**Screening crystals that contain iron for a given degree of spin polarisation near the Fermi level**

Among 9 crystals that contain iron, which reaches a degree of spin polarisation near the Fermi level of 49.4 % to within 2.0 %? Calculations with Quantum ESPRESSO at the PBE level, one crystal at a time, decide it. Below are the mean nearest-neighbour distances of the candidates, as found in earlier calculations.

```
candidate   structure  mean nearest-neighbour distance (Å)
CaFeO2         P4/mmm                               2.0739
TiFe2BiO6          R3                               1.9985
ZnCrAlFe         P4mm                               2.5680
FeMo        CsCl type                               2.6067
Fe3Cu3Sn2       P-6m2                               2.5808
ZnCrGaFe         P4mm                               2.5780
ZnCrInFe         P4mm                               2.6601
FeCo        CsCl type                               2.4642
FeNi3      Cu3Au type                               2.5075
```

Among crystals that contain iron, a larger mean nearest-neighbour distance has mostly gone with a lower degree of spin polarisation near the Fermi level in earlier results. The choice follows this.

1. First up is ZnCrGaFe: 30.3 %.
2. Since the value is too low, we pick FeCo with its smaller mean nearest-neighbour distance (2.4642 Å) and obtain 56.2 %.
3. The last two results, joined by a straight line, suggest a mean nearest-neighbour distance of roughly 2.4941 Å. The remaining candidate nearest to it, FeNi3 at 2.5075 Å, yields 62.7 %.
4. Contrary to the rule of thumb, FeNi3 moved the result away from the target. The mean nearest-neighbour distance alone does not decide, and the search continues. Since the value is too high, we pick ZnCrAlFe with its larger mean nearest-neighbour distance (2.5680 Å) and obtain 49.6 %.

This lies close enough to the target of 49.4 %, which makes this crystal the answer.